For TiRu (CsCl type), the thickness of a film with (110) faces giving a density of states near the Fermi level of 0.64 states/eV per atom, within 0.01 states/eV per atom, was sought. The runs used PBE in VASP. Runs were available for 6.5, 8.7, 10.9 and 13.1 Å, and only for these.

The first run, at 10.9 Å, gave 0.70 states/eV per atom. The value was above the target. With one run only the direction was unknown, so 8.7 Å was tried next, giving 0.73 states/eV per atom. The step had moved away from the target. The next run was therefore at 13.1 Å, on the other side, and gave 0.64 states/eV per atom. With this the target of 0.64 states/eV per atom was met within the tolerance, and the search stopped.